### Finding a crystal with a target lattice parameter a among crystals of space group Immm

Among 9 crystals of space group Immm, we look for one whose lattice parameter a comes to 3.1262 Å, with a tolerance of 0.0300 Å. We compute the lattice parameter a candidate by candidate, using PBE+D3(BJ) in GPAW 26.7.0.

The following table gives the mean atomic mass for each candidate, which is known before the search.

| candidate | mean atomic mass (u) |
|---|---|
| YF3 | 36.5 |
| Ag5I2F3 | 85.0 |
| PdAsSe | 86.8 |
| CuSbSe2 | 85.8 |
| RhP4 | 45.4 |
| NaLi2F3 | 15.6 |
| IrP4 | 63.2 |
| CoP4 | 36.6 |
| Na2LiF3 | 18.3 |

To choose the next candidate, I rely on earlier results for crystals of space group Immm: those with a higher mean atomic mass mostly have a larger lattice parameter a. For the first candidate, YF3, we obtain 3.9155 Å. This is above the target, so we pick a crystal with a lower mean atomic mass next: NaLi2F3, with a mean atomic mass of 15.6 u. It gives 2.9566 Å. A straight line through the last two results places the target at a mean atomic mass of about 19.3 u. Of the remaining candidates, Na2LiF3 comes closest (18.3 u), and it gives 3.1062 Å. The search stops here, after three runs, because this crystal meets the target closely enough.